Which of 10 crystals that contain tungsten has a maximum zone-centre phonon frequency without LO shift of 204.6 cm⁻¹, within 30.0 cm⁻¹? The maximum zone-centre phonon frequency without LO shift is calculated with MACE-MPA-0 in MACE 0.3.16, one candidate at a time.

We start from known values. The volume per atom of each candidate has been calculated before, and the table shows the results.

```
candidate  structure  volume per atom (Å³)
NbW        CsCl type                 17.05
TiCo6W        P4/mmm                 11.72
Ta2WN3            P3                 11.02
WMoSi4        P4/nmm                 13.54
WO3          P-42_1m                 14.47
TaIrWMo        F-43m                 16.04
Ti3WSi4         Pmmm                 14.56
Li2ZrWO6        P4/m                 12.23
AlNiWMo        F-43m                 14.07
ZrWC2           R-3m                 11.50
```

Earlier calculations on crystals that contain tungsten show that the maximum zone-centre phonon frequency without LO shift mostly decreases as the volume per atom increases. This rule, which we apply only to crystals that contain tungsten, guides the choice. For the first candidate, ZrWC2, we obtain a maximum zone-centre phonon frequency without LO shift of 630.0 cm⁻¹. We are above the target, so we move to Ti3WSi4, with a larger volume per atom of 14.56 Å³. Its result is 378.3 cm⁻¹. The linear estimate from the last two results is a volume per atom of about 16.67 Å³. We take NbW, whose volume per atom of 17.05 Å³ is nearest, and obtain 211.6 cm⁻¹. This is the crystal we were looking for, so the search ends after three runs.